### Search for the share of Ti replaced by Zr that gives Hf4Ti3IrSi8 (Pm) a target volume per atom

For Hf4Ti3IrSi8 (Pm), the share of Ti replaced by Zr is varied until the volume per atom equals 16.606 Å³ within 0.050 Å³. All runs use PET-OMat-S in UPET 0.3.1. Only the settings 0, 33.3, 66.7 and 100 % can be used for runs.

At 0 %, the first result is 15.892 Å³. An extreme setting was used first and produced a result below the target. Only one side of the range is left to search. 66.7 % gave 16.608 Å³. The target is reached within the tolerance, and the search is stopped. Interpolation between runs puts exactly 16.606 Å³ at about 66.5 %.